Which of 11 crystals of space group I4_1/amd has a band gap of 3.778 eV, within 0.100 eV? To find out, the band gap is calculated with HSE06 in VASP, one candidate at a time. Before these calculations, the crystal structures had been relaxed with a different method, PBEsol. What is known beforehand is the mean atomic mass of each crystal, listed in the table below.

```
candidate  mean atomic mass (u)
HfSnO4                       60
ScNO4                        20
ScSbO4                       38
ScPO4                        23
RuO2                         44
SrCrO4                       34
LuVO4                        48
ZrO2                         41
NaScO2                       25
YInN2                        58
ScAsO4                       31
```

The choice is guided by a trend seen in earlier results for crystals of space group I4_1/amd: those with a higher mean atomic mass mostly have a smaller band gap.

The first candidate is ScAsO4, and its band gap comes out at 5.643 eV.

That is too high, so the next candidate should have a higher mean atomic mass: RuO2, with 44 u. It gives 0.000 eV.

A linear estimate places the target at a mean atomic mass of around 35 u, so the next candidate is SrCrO4, whose mean atomic mass is 34 u. It gives 3.769 eV.

With that, the target of 3.778 eV is met within the tolerance, and the search has found its crystal after three runs.